The aim was to find the share of Si replaced by Ge at which the heat capacity at 300 K of SiC (zinc blende) reached 14.75 J/(K·mol of atoms), within 0.20 J/(K·mol of atoms). This was done with r2SCAN calculations in VASP. Runs could be performed only at 0, 25, 50, 75 and 100 %.

A first run was made at 75 % and gave 15.60 J/(K·mol of atoms). Too high a value had been obtained, and with only one run the direction was unclear. At 25 %, the second run gave 14.09 J/(K·mol of atoms). A linear estimate from the last two runs put the target at about 47 %, so the next run was made at the nearest available setting, 50 %. It gave 14.85 J/(K·mol of atoms). The search was complete after three runs, with 14.85 J/(K·mol of atoms) at 50 % meeting the target of 14.75 J/(K·mol of atoms).